The goal is to find which of 10 bismuth-doped crystals that contain tin has a substitution energy of 0.72 eV, within 0.08 eV. The substitution energy is calculated with SevenNet-l3i5 in SevenNet, one candidate at a time. Earlier calculations give the change in volume per atom for every candidate. We collect them in the following table.

| candidate | crystal structure | defect | change in volume (%) |
|---|---|---|---|
| Si2GeSn | P3m1 | Bi-doped, cell of 36 atoms | 0.947 |
| SiSnC2 | P3m1 | Bi-doped, cell of 36 atoms | 1.382 |
| Si3Sn | P-4m2 | Bi-doped, cell of 32 atoms | 0.997 |
| SnPb2Se3 | P-3m1 | Bi-doped, cell of 24 atoms | 0.613 |
| Sr4SnO6 | R-3c | Bi-doped, cell of 44 atoms | 1.718 |
| Ge3Sn3N8 | R-3m | Bi-doped, cell of 28 atoms | 2.100 |
| Mg2GeSnO6 | R3 | Bi-doped, cell of 40 atoms | 4.384 |
| Hf2SiSnO8 | I-4m2 | Bi-doped, cell of 48 atoms | 1.335 |
| Si4SnC5 | P3m1 | Bi-doped, cell of 40 atoms | 1.208 |
| MgZnSn2O6 | R3 | Bi-doped, cell of 40 atoms | 4.086 |

Earlier results for bismuth-doped crystals that contain tin show a trend. Those with a larger change in volume per atom mostly have a higher substitution energy. We use this to guide the choice.

The first crystal to be calculated is Bi-doped Si4SnC5. It gives 2.04 eV. The value lies above the target. A crystal with a smaller change in volume per atom is therefore next. This is Bi-doped SnPb2Se3, at 0.613 %. The result is 0.40 eV. The last two results define a straight line. On this line, the target lies at a change in volume per atom of about 0.729 %. The next candidate is Bi-doped Si2GeSn, with 0.947 %. It gives 0.67 eV. The result lies within the tolerance. This crystal is the answer, found after three runs.